Among 15 crystals that contain tin, we searched for one with a volume per atom of 9.554 Å³, within 1.000 Å³, calculating the volume per atom with r2SCAN in the unnamed code for one candidate at a time.

The table below gives the known mean atomic mass of each candidate.

| candidate | mean atomic mass (u) |
|---|---|
| SnO2 (CdI2 type) | 50.24 |
| SnS2 (CdI2 type) | 60.94 |
| SnSe (NiAs type) | 98.84 |
| SnSe (zinc blende) | 98.84 |
| SnSe2 (I4_1/amd) | 92.22 |
| Sn2P (rutile) | 89.46 |
| CsSnI3 (cubic perovskite) | 126.46 |
| SnS (Pnma) | 75.38 |
| SnSe (P4mm) | 98.84 |
| GeSn2 (P-3m1) | 103.35 |
| SnSe2 (P6_3/mmc) | 92.22 |
| SnSiO4 (Cmmm) | 35.13 |
| Si2Sn (antifluorite) | 58.29 |
| SnO2 (P4_2/mnm) | 50.24 |
| Cu2ZnSnSe4 (I-4) | 78.38 |

Among crystals that contain tin, a higher mean atomic mass had mostly gone with a larger volume per atom in earlier results, and this was used to select the next candidate.

First, 27.271 Å³ was obtained for SnSe (P4mm). As the result was too high, SnO2 (P4_2/mnm) followed, with a lower mean atomic mass of 50.24 u. It gave 12.084 Å³. The last two results, joined by a straight line, pointed to a mean atomic mass of about 42.14 u. Among those left, SnSiO4 was closest at 35.13 u, and it gave 9.849 Å³. The result met the target of 9.554 Å³ within the tolerance, and this crystal was taken as the one sought.